For CrSe2 (P6_3/mmc), we look for the biaxial strain in the (0001) plane that brings the in-plane stress to 3.1 GPa, to within 0.4 GPa, using LDA calculations in CP2K. For this, the options are -2, -1, +1 and +2 %, with nothing outside that list.

Run one is at +2 % and comes out at 4.2 GPa. The current value is too high. It is known that more stretching needs more tensile stress, so +1 % is the sensible next setting. It gives 2.2 GPa. Between +1 % and +2 %, two adjacent settings, the result passes 3.1 GPa, yet neither one lands within tolerance. The nearest is +1 %, giving 2.2 GPa. A linear estimate places the crossing near +1.4 %.